Here the target is an elastic constant C33 of 381.37 GPa, within 9.00 GPa. There are 12 crystals that contain nickel to choose from. We work through them one at a time with PBEsol in GPAW 26.7.0.

Each candidate's formation energy is already known from earlier work. Here they are.

<table>
<tr><th>candidate</th><th>structure</th><th>formation energy (eV/atom)</th></tr>
<tr><td>Al2NiCu</td><td>P-6m2</td><td>-0.310</td></tr>
<tr><td>Ni3Pb2O2</td><td>R-3m</td><td>-0.416</td></tr>
<tr><td>NiAs</td><td>NiAs type</td><td>-0.323</td></tr>
<tr><td>NiIr</td><td>P4/mmm</td><td>0.053</td></tr>
<tr><td>Al2NiCu</td><td>P4/mmm</td><td>-0.461</td></tr>
<tr><td>AlNiRh</td><td>P3m1</td><td>-0.348</td></tr>
<tr><td>NiIrRu2</td><td>P-6m2</td><td>0.076</td></tr>
<tr><td>AlNiCu</td><td>I4mm</td><td>-0.350</td></tr>
<tr><td>SrNiO2</td><td>P4/mmm</td><td>-1.814</td></tr>
<tr><td>Al2NiRh</td><td>P4/mmm</td><td>-0.848</td></tr>
<tr><td>ZnNi</td><td>P4/mmm</td><td>-0.274</td></tr>
<tr><td>CoNiSn2</td><td>P4/mmm</td><td>0.021</td></tr>
</table>

For crystals that contain nickel, earlier results link formation energy and elastic constant C33. Where the formation energy is higher, the elastic constant C33 is mostly higher too. That steers the search. First up is NiAs, with a result of 241.83 GPa. That is too low. So we pick a crystal with a higher formation energy: NiIrRu2, whose formation energy is 0.076 eV/atom. It gives 560.16 GPa. A straight line through the last two results puts the target at a formation energy of about -0.148 eV/atom. Of the candidates left, ZnNi comes nearest, at -0.274 eV/atom, and it gave 203.51 GPa. The last two results, joined by a straight line, point to a formation energy of roughly -0.099 eV/atom. Next: CoNiSn2 (0.021 eV/atom), result 183.59 GPa. This goes the wrong way. CoNiSn2 breaks the rule of thumb, which shows that the formation energy alone does not decide. The search continues. A higher formation energy should bring the value up. So we try NiIr, at 0.053 eV/atom. The result is 380.05 GPa. That matches 381.37 GPa. The search ends after five runs.